### Density of SiGe7 (Pmm2) as a function of biaxial strain in the (100) plane

The density of SiGe7 (Pmm2) depends on the biaxial strain in the (100) plane. The setting at which it reaches 5.08 g/cm³, within 0.01 g/cm³, is located here by calculations with Tersoff in LAMMPS. Only the settings -1, 0, +1 and +2 % are accessible to calculation.

At 0 %, the starting point, the result is 5.00 g/cm³.

At this stage the result is too low. It is known that stretching a crystal usually lowers its density, and the search therefore moves to −1 %, where the value is 5.08 g/cm³. This value lies within the tolerance, so no further runs are needed.